The target is a minimum direct gap of 1.77 eV, within 0.06 eV. The candidates are 10 crystals that contain tungsten. Each run uses PBEsol in Quantum ESPRESSO on one candidate. These calculations start from structures relaxed with rev-vdW-DF2. The table below lists the known mean atomic mass of each candidate.

```json
[
  {"candidate": "WTe2 (P6_3/mmc)", "mean atomic mass (u)": 146.35},
  {"candidate": "WMo3O12 (Pm)", "mean atomic mass (u)": 41.48},
  {"candidate": "WMo3Te6Se2 (P-6m2)", "mean atomic mass (u)": 116.27},
  {"candidate": "WMo3Se8 (Imm2)", "mean atomic mass (u)": 91.95},
  {"candidate": "WMoTe2Se2 (P3m1)", "mean atomic mass (u)": 115.49},
  {"candidate": "WSiGe2O8 (P3)", "mean atomic mass (u)": 40.43},
  {"candidate": "WMo3Te8 (Imm2)", "mean atomic mass (u)": 124.37},
  {"candidate": "WMoTe4 (P-6m2)", "mean atomic mass (u)": 131.70},
  {"candidate": "WCl2O2 (Pmc2_1)", "mean atomic mass (u)": 57.35},
  {"candidate": "WMo3S8 (Imm2)", "mean atomic mass (u)": 60.68}
]
```

The choice of candidates is guided by earlier results. For crystals that contain tungsten, those with a higher mean atomic mass mostly have a smaller minimum direct gap.

A first calculation for WMo3O12 yields a minimum direct gap of 2.23 eV. This is above the target. The next crystal is WMo3S8, whose mean atomic mass of 60.68 u is higher. It gives 1.49 eV. A linear estimate from the last two results gives a mean atomic mass of about 53.42 u. The closest remaining candidate is WCl2O2, with 57.35 u. Its result is 1.89 eV. The search ends without a match. The results so far place the wanted mean atomic mass between 57.35 u and 60.68 u. None of the untried candidates has a mean atomic mass in that range. The closest result is that of WCl2O2, at 1.89 eV. The search used three runs in total.